## Finding a crystal with a chosen effective electron mass among crystals that contain arsenic

Among 9 crystals that contain arsenic, I looked for one with an effective electron mass of 0.9 mₑ, within 0.1 mₑ. I calculated the effective electron mass with rev-vdW-DF2 in VASP 6.6.1, one candidate at a time.

The table below lists the minimum direct gap of each candidate, taken from earlier calculations.

```
candidate    structure  minimum direct gap (eV)
AsS             P2_1/c                    1.562
B3AsN2             R32                    1.587
LiAsO2            P4mm                    1.713
AsF5          P6_3/mmc                    4.431
ScInAsCl           R3m                    1.515
As4Te3S3            Cm                    0.528
AsSI              Pnma                    1.487
AsPO4             Pnma                    4.743
Ge3SnAsS2Cl         Pm                    0.636
```

I chose candidates using a trend from earlier results for crystals that contain arsenic. Within this group, a larger minimum direct gap is mostly accompanied by a larger effective electron mass. The search began with AsPO4, which gave an effective electron mass of 1.2 mₑ. To bring the value down, I turned to a crystal with a smaller minimum direct gap. That was AsF5, at 4.431 eV, which gave 0.9 mₑ. With this result within the tolerance, the search is over after two runs, and this is the crystal I was after.